Which of 9 films with (010) faces had a surface energy of 2.21 J/m², within 0.07 J/m²? We calculated one candidate after another with PBEsol in GPAW. Values of mean nearest-neighbour distance for all candidates were already available from earlier calculations:

```
candidate      crystal structure    film  mean nearest-neighbour distance (Å)
TiVSi4(010)                 Amm2   6.9 Å                               2.4460
MgScGe2(010)                Amm2   8.1 Å                               2.6476
TiPtGe2(010)              Pmc2_1  12.9 Å                               2.5250
InSn(010)                   C2/m   8.5 Å                               3.2163
Al2GaBi3(010)               Imm2  20.2 Å                               2.7402
In8CuAu(010)                C222   6.0 Å                               2.7298
Al2O3(010)                  Pbcn   9.6 Å                               1.8461
TiMoSi2(010)               P-6m2   5.8 Å                               2.4776
CrPbO4(010)                 Cmmm  13.4 Å                               1.9500
```

Among films with (010) faces, earlier results had shown that the surface energy was mostly lower where the mean nearest-neighbour distance was larger. We used this to pick candidates. First, Al2GaBi3(010) was calculated and gave 0.50 J/m². The result was below the target, so Al2O3(010) came next, at a smaller mean nearest-neighbour distance of 1.8461 Å. It gave 2.22 J/m². The target of 2.21 J/m² was met by Al2O3(010), which gave 2.22 J/m².